This memo covers a search through 10 crystals that contain arsenic for an effective electron mass of 0.380 mₑ, with a tolerance of 0.008 mₑ. I run MS2 calculations in VASP on one candidate at a time.

The table below lists the minimum direct gap of each candidate from earlier calculations.

```
candidate    structure  minimum direct gap (eV)
AlGaSbAs           R3m                     0.88
B6As              R-3m                     3.23
Sn3As4           P-43m                     0.87
Al2AsP             R3m                     2.59
KAs4ClO6        P6/mmm                     3.75
CaAs2C            R-3m                     0.92
KAs4BrO6        P6/mmm                     3.58
Li2TaAsO6         P4/m                     2.10
Al3Ga2Sb4As       Imm2                     0.87
Al2GaSb2As        P3m1                     0.83
```

Among crystals that contain arsenic, a larger minimum direct gap has mostly gone with a larger effective electron mass in earlier results, so I chose the next candidate on that basis. The first candidate is Al2GaSb2As, with an effective electron mass of 0.177 mₑ. Below the target, so next comes Li2TaAsO6, whose minimum direct gap is larger at 2.10 eV. It gives 0.343 mₑ. A straight line through the last two results puts the target at a minimum direct gap of about 2.38 eV. Of the remaining candidates, Al2AsP comes nearest (2.59 eV), and it gives 0.326 mₑ. The rule of thumb fails for Al2AsP, whose result is further from the target. I note that minimum direct gap is not decisive and go on. Since the result is below the target, I picked a crystal with a larger minimum direct gap: B6As, at 3.23 eV. It gives 0.335 mₑ. The value lies below the target, which points to a larger minimum direct gap. The next candidate is KAs4BrO6, with 3.58 eV, and it yields 0.377 mₑ. This is the crystal I was looking for, so the search ends here.